Progress on matching a set Fermi velocity among crystals that contain lithium

We set out to find which of 11 crystals that contain lithium has a Fermi velocity of 10.527 ×10⁵ m/s, within 0.400 ×10⁵ m/s, calculating the Fermi velocity with PBE+D3(BJ) in CP2K 2026.2 for one candidate at a time.

For each of the candidates, the volume per atom is available from previous calculations, as shown below.

```
candidate              volume per atom (Å³)
LiMg (CsCl type)                      19.14
Ca2LiTl (Heusler)                     27.45
LiAu2 (P6/mmm)                        17.06
LiPb (CsCl type)                      21.65
Ca2LiIn (Heusler)                     27.59
LiMgSn (half-Heusler)                 21.59
LiBTe2 (P3m1)                         22.57
Ca2LiGa (Heusler)                     25.14
LiInAg2 (Heusler)                     17.30
LiCd (Fd-3m)                          17.84
LiMg (WC type)                        20.27
```

Since earlier work on crystals that contain lithium found that a larger volume per atom usually accompanies a lower Fermi velocity, the candidates were chosen with this in mind.

1. Our starting point was LiMg (WC type), for which the calculation gave 9.021 ×10⁵ m/s.
2. The result was too low. We therefore chose a candidate with a smaller volume per atom, LiMg (CsCl type) with 19.14 Å³, and obtained 10.450 ×10⁵ m/s.

The search therefore stopped with this crystal as the one being looked for.